The aim here is to find the share of Mg replaced by Ca at which the volume per atom of MgH2 (rutile) reaches 10.22 Å³, within 0.30 Å³. The calculations use PET-OMat-S in UPET 0.3.1. The settings available for the runs were 0, 25, 50 and 100 %, and no others.

Our first run is at 50 %, and it comes out at 12.89 Å³.

This is too high, but a single point does not show the direction, so we make a second run at 0 %. The result is 10.22 Å³.

Since the result now agrees with the target within the tolerance, no further runs are needed.